To find a crystal with a maximum zone-centre phonon frequency without LO shift of 723.85 cm⁻¹, within 30.00 cm⁻¹, candidates from a set of 12 crystals that contain lead are calculated one by one. The calculations use PBEsol in VASP.

Previous calculations provide the mean nearest-neighbour distance of each candidate. They are summarised in the table below.

| candidate | mean nearest-neighbour distance (Å) |
|---|---|
| Sn2PbTe3 (P-3m1) | 3.159 |
| CsPbCl3 (cubic perovskite) | 3.039 |
| MgPbSe2 (R3m) | 2.660 |
| Sr2TiPbO6 (I4/m) | 2.099 |
| SiPbC2 (R3m) | 1.969 |
| MoPb2 (P6_422) | 2.956 |
| LiRuPb2 (Heusler) | 2.900 |
| PbCN2 (R-3m) | 1.582 |
| Zn2Pb (antifluorite) | 2.823 |
| SiGe2Pb (Pmm2) | 2.514 |
| SrTi2PbO6 (I-42m) | 2.097 |
| Al2PbTe4 (I422) | 2.750 |

Among crystals that contain lead, earlier results suggest that the maximum zone-centre phonon frequency without LO shift mostly falls as the mean nearest-neighbour distance rises. The search uses this to choose the next candidate.

The first candidate is MgPbSe2, and its maximum zone-centre phonon frequency without LO shift comes out as 268.25 cm⁻¹.

The last result is too low, so a crystal with a smaller mean nearest-neighbour distance is next: SrTi2PbO6, whose mean nearest-neighbour distance is 2.097 Å. It gives 803.57 cm⁻¹.

A linear estimate from the last two results places the target near a mean nearest-neighbour distance of 2.181 Å. The closest remaining candidate is Sr2TiPbO6, at 2.099 Å. It gives 730.57 cm⁻¹.

It matches the target of 723.85 cm⁻¹, so the search ends here.